The runs below seek the biaxial strain in the (001) plane at which LaCd2Ru2B (P4/mmm) has a mean nearest-neighbour distance of 2.4689 Å, within 0.0010 Å. All of them were carried out with PBEsol in VASP. Runs can be carried out at 0, +1.5, +3 and +4.5 % and at no other settings.

Starting at +4.5 %, the value obtained is 2.4790 Å. The result up to here was too high. Given that stretching a crystal usually moves its atoms apart, the appropriate next setting was +1.5 %, and it gave 2.4613 Å.

A linear estimate from the last two runs places the target near +2.8 %, so the next run is made at the nearest available setting, +3 %. It yields 2.4694 Å. This meets the target of 2.4689 Å within the tolerance, and the search stopped after three runs in total.